Tuning the maximum atomic spin moment of Cr2Br3Cl3 (single layer) through the share of Cl replaced by I

To find the share of Cl replaced by I that brings the maximum atomic spin moment of Cr2Br3Cl3 (single layer) to 3.01 μB within 0.01 μB, a series of HSE06 calculations was run in VASP. Before these calculations, the structures were relaxed using r2SCAN. Calculations are, however, available only at 0, 33.3, 66.7 and 100 %, so the answer must be drawn from these settings alone.

The first run, at 33.3 %, gives 3.05 μB. As the value is above the target and the direction is not yet known, a second point is taken at 100 %, giving 3.14 μB. A linear estimate from the last two points places the target near 4 %, so the next run is at 0 %, the closest setting available. It gives 3.01 μB. The target of 3.01 μB is thereby met to within the tolerance, and the search stops here.

A complete record of the runs, in the order made, is given in the table below.

| share replaced (%) | max. spin moment of an atom (μB) |
|---|---|
| 33.3 | 3.05 |
| 100 | 3.14 |
| 0 | 3.01 |